We searched 13 crystals that contain phosphorus for a crystal whose Debye temperature equals 419.89 K to within 30.00 K, calculating one candidate at a time with r2SCAN in VASP. For each candidate, the volume per atom was already available from earlier calculations and is listed here.

```
candidate     structure  volume per atom (Å³)
In2AsP             Pmm2                  27.1
B2AsP             P-4m2                  12.6
Ga3SbP2            P3m1                  22.9
Ga2InSbP2          P3m1                  24.8
MgGeP2            I-42d                  22.0
In4SbAsP2          Pmm2                  28.6
InBPN              P3m1                  13.9
GaInP2            P-4m2                  22.9
GaP         zinc blende                  20.3
KSnP             P6_3mc                  29.6
AlBPN              P3m1                  11.4
GaB2PN2           I-4m2                   9.6
Al3GaAs2P2           Pm                  21.6
```

Candidates were selected using the trend found earlier for crystals that contain phosphorus: a larger volume per atom mostly came with a lower Debye temperature. The first candidate was Ga3SbP2, for which the Debye temperature came out as 364.15 K. As the last result was too low, the search moved to a smaller volume per atom and took Al3GaAs2P2 (21.6 Å³), giving 448.00 K. This crystal was therefore the one sought, and the search ended.